The question is which pressure brings the mean nearest-neighbour distance of TcN (Pm-3m) to 1.9995 Å, within 0.0005 Å. It is answered with PBEsol in SIESTA. The data set covers 0, 1.5, 3 and 6 GPa and no other settings.

The first run, at 0 GPa, gives 2.0049 Å. The value so far is too high. Since pressure usually brings the atoms closer together, the next run uses 3 GPa. It gives 1.9994 Å.

This matches the target of 1.9995 Å within the tolerance. The search stops after two runs. An interpolation between the runs gives exactly 1.9995 Å at about 2.95 GPa.